Our question concerns Si (Ia-3): which biaxial strain in the plane normal to [001] yields a shortest interatomic distance of 2.348 Å within 0.001 Å? We proceed by running PBEsol calculations in the unnamed plane-wave code. Calculations are available only at 0, +0.99, +2.39 and +3.87 %, so the answer has to be one of these settings.

The search opens with a run at 0 %, which gives 2.340 Å. With the value too low, the relevant fact is that stretching a crystal usually moves its atoms apart. Accordingly the next run uses +0.99 %, giving 2.342 Å.

A straight line through the last two runs reaches the target at about +3.96 %. The nearest available setting is +3.87 %, which gives 2.356 Å. The linear estimate from the last two runs is about +2.22 %. The nearest setting we can use is +2.39 %, giving 2.348 Å. This lies within the tolerance, so 2.348 Å counts as reached after four runs in total.

All of the calculations mentioned so far appear below, listed in the order in which they were run.

| strain (%) | shortest distance (Å) |
|---|---|
| 0 | 2.340 |
| 0.99 | 2.342 |
| 3.87 | 2.356 |
| 2.39 | 2.348 |